Target: a c-axis Drude plasma energy of 3.725 eV for Ti (hcp), within 0.020 eV. Setting: biaxial strain in the (0001) plane. Method: PBEsol in VASP 6.6.1. For this, the options are -1.5, 0, +1.5 and +3 %, with nothing outside that list.

The first run, at −1.5 %, gives 4.107 eV. Run one used an extreme setting, and its value was too high. That leaves settings on one side only, and 0 % comes next, giving 4.030 eV. The result moved toward the target without reaching it, so +1.5 % comes next. It gives 3.916 eV. Drawing a straight line through the last two results puts the target near +4.0 %. We run the nearest available setting, +3 %, and get 3.733 eV. The run at +3 % gives 3.733 eV and meets the target. The search took four runs in total.